At which biaxial strain in the (100) plane does the volume per atom of Al2GaAs2P (Imm2) come to 21.997 Å³, within 0.040 Å³? This is determined with PBEsol in VASP 6.6.1. Calculations are available for -3, -2, -1 and 0 % only.

A first run at -1 % gives 21.668 Å³. It is known that stretching a crystal usually gives it more volume. As the current value is too low, 0 % is run next and gives 21.970 Å³. The target is thus met within the tolerance after two runs.